# Which biaxial strain in the (100) plane gives AlGa3O6 (Cm) the wanted band gap

For AlGa3O6 (Cm), the biaxial strain in the (100) plane is changed until the band gap comes to 2.369 eV, within 0.005 eV. Method: PBE+SOC. Program: SIESTA. Relaxation of the structures was done earlier, with PBE. Runs are available only at -0.5, 0, +0.5 and +1 %.

At 0 %, the first run gives 2.336 eV.

That is too low. One run does not show which way to go. A second run is made at −0.5 %. It gives 2.370 eV.

That is close enough to 2.369 eV. Search done after two runs.